## Finding a target density among crystals of three elements

Which of 11 crystals of three elements has a density of 4.440 g/cm³, within 0.200 g/cm³? The density is calculated with SevenNet-0 in SevenNet, one candidate at a time.

Before the search begins, the mean atomic mass is already available for every candidate, as shown below.

```
candidate,structure,mean atomic mass (u)
Tl3PBr6,Fm-3m,112.35
ZrPtP2,P4/nmm,87.06
GaFe2Sb,P2_1,75.79
NiAgSn2,P-3m1,101.00
VCr2Sn,Heusler,68.41
NiPtGe3,P3m1,94.33
AlCuO2,P3m1,30.63
Ga2AsP,Ima2,61.34
In4As3P,P-43m,89.38
AlAuPd6,P4/mmm,107.81
VMnAs,P4/nmm,60.27
```

Within crystals of three elements, the density has mostly been higher where the mean atomic mass is higher, according to earlier results. This rule, limited to crystals of three elements, steers the choice of candidates. The search starts with ZrPtP2, which gives 8.761 g/cm³. Because this is too high, we try AlCuO2, which has a lower mean atomic mass (30.63 u), and obtain 4.503 g/cm³. This crystal meets the target of 4.440 g/cm³, and the search stops after two runs.